## Finding the biaxial strain in the (001) plane that gives RuAs2 (Pnnm) a chosen mean nearest-neighbour distance

The aim here is to find the biaxial strain in the (001) plane at which the mean nearest-neighbour distance of RuAs2 (Pnnm) comes to 2.48 Å, within 0.01 Å. Each step is a PET-MAD-S 1.6 calculation run in UPET. Since calculations could be done at -1, 0, +1 and +2 % only, the question must be answered among these values.

At -1 %, the starting point, the result is 2.43 Å.

The value so far is too low. Since stretching a crystal usually moves its atoms apart, the next setting to try is +1 %, which gives 2.48 Å. Since this is within the tolerance of the target value, the search is complete after two runs.